The question is which of 15 crystals of space group Cmmm has a volume per atom of 17.740 Å³, to within 0.500 Å³. To answer it, we calculate the volume per atom candidate by candidate, using MACE-MPA-0 in MACE.

For every candidate, the mean atomic mass is known in advance:

| candidate | mean atomic mass (u) |
|---|---|
| In3Ni2Ag | 94.95 |
| Fe9PtSn2 | 77.93 |
| ZrV3N4 | 37.51 |
| Ca3ZrSn2O9 | 39.52 |
| SrSeS | 66.22 |
| NbWSe4 | 98.77 |
| FeNi2 | 57.74 |
| Mn2Ni2N | 48.25 |
| Mg5ZnO6 | 23.57 |
| VSnS4 | 49.65 |
| CoCu2Pt | 95.28 |
| BiAsO4 | 57.98 |
| FeCo2Ni | 58.10 |
| WMoO6 | 46.97 |
| ZrTiW12 | 167.51 |

Earlier results for crystals of space group Cmmm show that those with a higher mean atomic mass mostly have a larger volume per atom. We use this to guide our choice.

We begin with FeCo2Ni, and the result is 11.194 Å³. Since the result is too low, the next candidate should have a higher mean atomic mass. We take NbWSe4 (98.77 u) and get 22.716 Å³. Following a straight line through the two latest results, we want a mean atomic mass near 81.21 u. Fe9PtSn2, with 77.93 u, is the closest one left. It gives 13.682 Å³. With a straight line through the last two results, the target should be at a mean atomic mass of about 87.29 u. Nearest to that among the rest is In3Ni2Ag, at 94.95 u, which gives 19.415 Å³. Here the search comes to an end without a hit. To see why, look at the range: based on what we have computed and the rule behind the search, the mean atomic mass should sit between 77.93 u and 94.95 u. Every candidate still left lies outside it. Of the crystals we did compute, In3Ni2Ag came closest, with 19.415 Å³.